A search through crystals that contain germanium for a wanted value of maximum zone-centre phonon frequency without LO shift

The task is to find, among 15 crystals that contain germanium, one whose maximum zone-centre phonon frequency without LO shift is 821.18 cm⁻¹ to within 30.00 cm⁻¹. Each candidate is calculated in turn with PET-MAD-S 1.6 in UPET 0.3.1. For each candidate, the volume per atom is available from earlier calculations, as listed here.

```json
[
  {"candidate": "HfTiGe2 (Amm2)", "volume per atom (Å³)": 17.122},
  {"candidate": "Ge2SnPb4C3 (P3m1)", "volume per atom (Å³)": 22.529},
  {"candidate": "ZrSi4GeN8 (R3m)", "volume per atom (Å³)": 9.492},
  {"candidate": "Si2GeSn (Pm)", "volume per atom (Å³)": 24.223},
  {"candidate": "Si7Ge (P-43m)", "volume per atom (Å³)": 20.463},
  {"candidate": "Pt4SiGe3 (Pm)", "volume per atom (Å³)": 16.126},
  {"candidate": "MgGeAs2 (I-42d)", "volume per atom (Å³)": 24.802},
  {"candidate": "ZrHfSiGe (Pmn2_1)", "volume per atom (Å³)": 17.852},
  {"candidate": "GeSb2Se4 (I-4m2)", "volume per atom (Å³)": 26.284},
  {"candidate": "TiGeO4 (Cmmm)", "volume per atom (Å³)": 9.883},
  {"candidate": "ZrHfSiGeO8 (P-1)", "volume per atom (Å³)": 10.582},
  {"candidate": "Si3Ge7 (Cm)", "volume per atom (Å³)": 21.989},
  {"candidate": "BaHfGeCl (R3m)", "volume per atom (Å³)": 26.687},
  {"candidate": "Zr2SiGe (Pmmm)", "volume per atom (Å³)": 18.729},
  {"candidate": "SiGeSn2 (Pmm2)", "volume per atom (Å³)": 27.985}
]
```

Since earlier results for crystals that contain germanium show the maximum zone-centre phonon frequency without LO shift mostly falling as the volume per atom rises, we choose candidates with this in mind.

A calculation for Zr2SiGe comes first and yields 308.47 cm⁻¹. The value falls short, which points to a crystal with a smaller volume per atom. For ZrSi4GeN8 (volume per atom 9.492 Å³) the calculation yields 940.74 cm⁻¹. From a straight line through the last two results we estimate a volume per atom of 11.239 Å³. The nearest candidate left is ZrHfSiGeO8, with 10.582 Å³, giving 846.81 cm⁻¹. This crystal meets the requirement, and we stop here after three runs.